**Finding the biaxial strain in the (001) plane that gives Si3Ge2 (C2/m) a target in-plane stress**

The task is to find the biaxial strain in the (001) plane at which Si3Ge2 (C2/m) has an in-plane stress of 2.10 GPa, to within 0.40 GPa. The calculations use Tersoff in LAMMPS. We can only run the calculation at the following settings: -2.4, -1.2, +1.2 and +2.4 %.

The first run, at +2.4 %, gives 3.55 GPa. So far the result is too high. We know that more stretching needs more tensile stress, and this tells us which side to move to. The next setting is -1.2 %, and it gives -1.96 GPa. A linear estimate from the last two runs puts the target near +1.5 %. We run at +1.2 %, the closest available setting, and get 1.84 GPa. With this, we are within the tolerance of the target, and no further runs are needed.